**Finding the biaxial strain in the (010) plane at which Mg2As2O7 (C2/m) reaches the wanted volume per atom**

Using PBEsol in SIESTA 5.4.2, we search for the biaxial strain in the (010) plane at which the volume per atom of Mg2As2O7 (C2/m) equals 11.816 Å³ within 0.030 Å³. Only the settings -3, -1.5, 0, +1.5 and +3 % are available for runs.

The first run, at +3 %, gives 12.390 Å³. It is known that stretching a crystal usually gives it more volume. With the value too high, the next setting is +1.5 %, and it gives 12.223 Å³. A straight line through the last two results meets the target at about −2.2 %, so we run at the nearest available setting, −1.5 %, and get 11.935 Å³. A straight line through the last two runs reaches the target at about −2.7 %. The nearest available setting, −3 %, gives 11.804 Å³. This is within tolerance of the target, so the search ends.